The question is which of 15 crystals that contain nitrogen has a minimum direct gap of 1.94 eV, within 0.20 eV. We calculate the minimum direct gap with WC in Elk 10.4.9, one candidate at a time. We did not relax the structures with the same method. They had been relaxed with PBEsol before these calculations. For each candidate we already know the mean atomic mass, as shown below.

```json
[
  {"candidate": "LiMgN (half-Heusler)", "mean atomic mass (u)": 15},
  {"candidate": "YScAl2N4 (P4mm)", "mean atomic mass (u)": 30},
  {"candidate": "YGaN2 (R-3m)", "mean atomic mass (u)": 47},
  {"candidate": "Ba2NCl (R-3m)", "mean atomic mass (u)": 81},
  {"candidate": "ScAlGaN3 (P3m1)", "mean atomic mass (u)": 31},
  {"candidate": "ZnSiN2 (R-3m)", "mean atomic mass (u)": 30},
  {"candidate": "ScGaN2 (R-3m)", "mean atomic mass (u)": 36},
  {"candidate": "ScInN2 (P4/mmm)", "mean atomic mass (u)": 47},
  {"candidate": "AlN (wurtzite)", "mean atomic mass (u)": 20},
  {"candidate": "GaInN2 (R-3m)", "mean atomic mass (u)": 53},
  {"candidate": "Ca3SbN (Pm-3m)", "mean atomic mass (u)": 51},
  {"candidate": "GaN (zinc blende)", "mean atomic mass (u)": 42},
  {"candidate": "InAlN2 (R3m)", "mean atomic mass (u)": 42},
  {"candidate": "AlBN2 (P3m1)", "mean atomic mass (u)": 16},
  {"candidate": "GaAlN2 (R-3m)", "mean atomic mass (u)": 31}
]
```

A useful guide comes from earlier results for crystals that contain nitrogen: where the mean atomic mass is higher, the minimum direct gap is mostly smaller.

For the first candidate, ScGaN2, the result is 2.85 eV.

Too high. We therefore moved to a higher mean atomic mass and took YGaN2, with 47 u. It yields 1.91 eV.

That matches the target of 1.94 eV within the tolerance, and the search ends after two runs.